We want to find, among 8 crystals that contain cobalt, one whose formation energy is -0.415 eV/atom to within 0.030 eV/atom. Each candidate is calculated in turn with SCAN+rVV10 in VASP.

For each candidate, the mean nearest-neighbour distance is known from earlier work, and the table below summarises it.

| candidate | mean nearest-neighbour distance (Å) |
|---|---|
| Al2Co (antifluorite) | 2.414 |
| TiCoSi (P-62m) | 2.389 |
| FeCo2Ni (P2/m) | 2.454 |
| CoGe2 (fluorite) | 2.406 |
| CoPb2 (I4/mcm) | 2.812 |
| CoSnPb (Ima2) | 2.716 |
| CoSi2 (fluorite) | 2.293 |
| CoSn2 (I4/mcm) | 2.699 |

The choice is guided by a pattern seen in earlier results for crystals that contain cobalt: a larger mean nearest-neighbour distance mostly comes with a higher formation energy.

1. Starting with CoPb2, the formation energy is 0.373 eV/atom.
2. The target lies below this value. The next crystal should have a smaller mean nearest-neighbour distance, and CoGe2, at 2.406 Å, is chosen. Its result is -0.169 eV/atom.
3. Because the result is too high, we choose CoSi2 next, whose mean nearest-neighbour distance of 2.293 Å is smaller. Its value is -0.432 eV/atom.

With this result the search is complete, as this crystal is the one we set out to find.